Using VASP 6.6.1 with PBE, candidates among 12 crystals of space group I-4 that contain oxygen are calculated one by one until one has an electronic permittivity of 2.563, within 0.090. Known minimum direct gap values for the candidates, from earlier calculations:

```
candidate   minimum direct gap (eV)
ScPO4                          5.18
AlNO4                          6.20
BaSrZrHfO6                     3.67
BPO4                           7.38
SnCO4                          3.23
LiCdPO4                        3.74
AlPO4                          5.65
CsLiWO4                        4.71
BaSrZrSnO6                     3.76
SrCaTiSnO6                     2.85
BeSO4                          7.02
GeSnO4                         2.93
```

Guide for the choice: in earlier results for crystals of space group I-4 that contain oxygen, a larger minimum direct gap mostly comes with a lower electronic permittivity.

The first calculation, for SnCO4, gives 3.448. The result is above target. Next comes CsLiWO4, whose minimum direct gap is larger at 4.71 eV, and it gives 2.499. Close enough to 2.563, so this crystal is the answer. Stopped after two runs.